We search for the shear strain between [110] and [001] that brings the mean nearest-neighbour distance of Ga2Pt (antifluorite) to 2.604 Å ± 0.001 Å. All runs use PBE in CP2K. The choice of setting is limited to 0, +1.12, +2.25 and +3.38 %.

We start at 0 %. The result is 2.607 Å.

The first run used a setting at one end of the range. Its result was too high. Only settings on one side remain, so the next run uses +1.12 %. It gives 2.604 Å. That is close enough to 2.604 Å. No further runs are needed.